Goal: among 16 crystals that contain carbon, find one whose band gap is 3.766 eV within 0.100 eV. Calculations use G0W0@PBEsol in VASP, one crystal at a time. Geometries were taken from an earlier relaxation with PBE.

We already have the mean atomic mass for each crystal, listed below.

```
candidate          mean atomic mass (u)
Si3SnC4 (P3m1)                       31
NbTlC2 (P6_3mc)                      80
SiC (wurtzite)                       20
SiC (P3m1)                           20
SnC (zinc blende)                    65
MgCO3 (R-3c)                         17
CdCO3 (R-3c)                         34
ZrSiC2 (R3m)                         36
SiC7 (P-43m)                         14
GeC (wurtzite)                       42
GeC7 (P-43m)                         20
Si5SnC6 (R3)                         28
K2PtC2 (P-3m1)                       59
Ag2CO3 (P2_1/m)                      46
SnC (P6_3mc)                         65
MgAl2C2 (P-3m1)                      20
```

We use a trend from earlier results for crystals that contain carbon: where the mean atomic mass is higher, the band gap is mostly smaller.

First candidate: NbTlC2, with 0.386 eV. Since the result is too low, the next candidate has a lower mean atomic mass: Ag2CO3, at 46 u, giving 1.804 eV. Below target. Si5SnC6 has a lower mean atomic mass, 28 u, and gives 3.160 eV. Too low. Next is SiC (wurtzite), whose mean atomic mass is lower, at 20 u. The result is 3.171 eV. This is too low, so we pick a crystal with a lower mean atomic mass: SiC7, at 14 u. It gives 3.765 eV. This crystal fits, and the search is done after five runs.